Among 10 films that contain aluminium, one with a surface energy of 1.248 J/m², within 0.050 J/m², is to be found. Candidates are calculated one at a time with SevenNet-l3i5+D3(BJ) in SevenNet 0.13.0.

Earlier calculations give the following values of mean nearest-neighbour distance for the candidates.

| candidate | crystal structure | film | mean nearest-neighbour distance (Å) |
|---|---|---|---|
| Al2O3(001) | C2/m | 5.4 Å | 1.76 |
| AlGaO3(100) | C2/m | 5.9 Å | 1.82 |
| AlSb(110) | zinc blende | 4.4 Å | 2.64 |
| AlP(10-10) | wurtzite | 16.7 Å | 2.34 |
| LiAlO2(001) | P4_12_12 | 6.3 Å | 1.75 |
| Al2SiGeO7(010) | Cm | 11.8 Å | 1.72 |
| AlIn2SbAs2(100) | Imm2 | 4.3 Å | 2.60 |
| Al5GaN6(10-10) | P31m | 4.7 Å | 1.84 |
| GaAlP2(11-20) | R3m | 5.8 Å | 2.34 |
| Al2GaP3(010) | Cc | 17.5 Å | 2.34 |

Previous results for films that contain aluminium indicate that a larger mean nearest-neighbour distance mostly comes with a lower surface energy. Candidates were chosen with this in mind. First candidate: AlGaO3(100). Result: 0.676 J/m². Below target, so the next candidate has a smaller mean nearest-neighbour distance: Al2SiGeO7(010) at 1.72 Å, giving 1.834 J/m². A straight line through the last two results puts the target at a mean nearest-neighbour distance of about 1.77 Å. Of those left, Al2O3(001) comes nearest (1.76 Å) and gives 1.267 J/m². The crystal sought has been found.